Using PBEsol in Quantum ESPRESSO, we search for the pressure at which the density of LiI (rock salt) lies within 0.1 g/cm³ of 4.8 g/cm³. The setting cannot be varied freely here, because results can be obtained at 0, 1.5, 3 and 6 GPa and at no other values.

Starting at 0 GPa, we find 4.3 g/cm³. So far the value is too low. Since pressure raises the density, the next setting should lie on the side that corrects this, and we therefore try 1.5 GPa, which gives 4.6 g/cm³. If the last two results are joined by a straight line, the target falls at about 2.5 GPa. We calculate at 3 GPa, the available setting nearest to it, and get 4.8 g/cm³. The result lies within the tolerance, and the search for 4.8 g/cm³ is complete after three runs.